### Tuning the strain normal to the plane of KAlRu2O6 (Imm2) by biaxial strain in the (001) plane

We search for the biaxial strain in the (001) plane that brings the strain normal to the plane of KAlRu2O6 (Imm2) to -0.45 % ± 0.09 %, using r2SCAN in VASP 6.6.1. Runs are restricted to -1, -0.5, +0.5 and +1 %, with no intermediate settings possible.

A first calculation at -0.5 % returns 0.44 %. The search moves to +0.5 %, because the value is too high and a crystal that is stretched in a plane usually gets thinner across it. The result there is -0.43 %. That matches the target of -0.45 % within the tolerance, and the search stops here.